The task is to find the biaxial strain in the (001) plane at which the band gap of Mg2C3 (Pnnm) reaches 1.985 eV, within 0.020 eV. This is determined by calculations with LDA in the unnamed code. Runs are limited to -3.6, -2.4, -1.2 and 0 %.

The search starts at 0 %, with a result of 1.572 eV. The first run used a setting at one end of the range, and its result was too low. Only settings on one side of it remain, so −1.2 % is run next. It gives 1.714 eV. A straight line through the last two runs reaches the target at about −3.5 %. The nearest available setting is −3.6 %, which gives 1.978 eV. This meets the target of 1.985 eV within the tolerance, and the search stops here.